## Matching a target volume per atom within crystals that contain selenium

A volume per atom of 29.324 Å³, within 0.400 Å³, is sought among 14 crystals that contain selenium. The volume per atom of each candidate is obtained separately from a PET-MAD-S 1.6 calculation in UPET 0.3.1.

The following table lists the candidates with the mean atomic mass of each, taken as known.

```json
[
  {"candidate": "TaVSe5", "structure": "P-1", "mean atomic mass (u)": 89.54},
  {"candidate": "CuSe2", "structure": "Pnnm", "mean atomic mass (u)": 73.83},
  {"candidate": "CaZnSnSe4", "structure": "Aem2", "mean atomic mass (u)": 77.15},
  {"candidate": "Hg4TeSe2S", "structure": "P3m1", "mean atomic mass (u)": 140.00},
  {"candidate": "Zn2Cd3HgSe6", "structure": "P3m1", "mean atomic mass (u)": 95.20},
  {"candidate": "Na3Ag5Se4", "structure": "P-43m", "mean atomic mass (u)": 77.02},
  {"candidate": "Zn2CdSe3", "structure": "Cc", "mean atomic mass (u)": 80.01},
  {"candidate": "WSe3", "structure": "ReO3 type", "mean atomic mass (u)": 105.19},
  {"candidate": "MgZn4Cd3Se3S5", "structure": "Cm", "mean atomic mass (u)": 63.77},
  {"candidate": "Mg6TeSe3S2", "structure": "Pm", "mean atomic mass (u)": 47.87},
  {"candidate": "MgSe", "structure": "wurtzite", "mean atomic mass (u)": 51.64},
  {"candidate": "Hf2Te3Se", "structure": "Pm", "mean atomic mass (u)": 136.46},
  {"candidate": "Cd2Hg2Te2SeS", "structure": "Pmm2", "mean atomic mass (u)": 124.03},
  {"candidate": "Pb2TeSe", "structure": "Cm", "mean atomic mass (u)": 155.24}
]
```

Earlier results for crystals that contain selenium show that those with a higher mean atomic mass mostly have a larger volume per atom, and this guides the choice of candidates.

First to be calculated is Cd2Hg2Te2SeS, which comes out at 31.303 Å³.

As the result is too high, the search moves to a lower mean atomic mass and takes WSe3 (105.19 u), which comes out at 29.224 Å³.

This result lies within the tolerance, and the crystal is the one sought.